Our task is to find the biaxial strain in the (001) plane at which WMoO6 (Amm2) has a volume per atom of 14.537 Å³, within 0.020 Å³. We shall do this by running PBE calculations in CP2K. Each calculation has to use one of the settings listed here: -1.6, -0.8, 0, +0.8 and +1.6 %.

A first run at 0 % returns 14.416 Å³. So far the value is too low. Since stretching a crystal usually gives it more volume, the next setting to try is +1.6 %, which gives 14.660 Å³. A linear estimate from the last two runs points to about +0.79 %. The nearest setting we can use is +0.8 %, and it gives 14.537 Å³. This is near enough to 14.537 Å³, so we stop after three runs.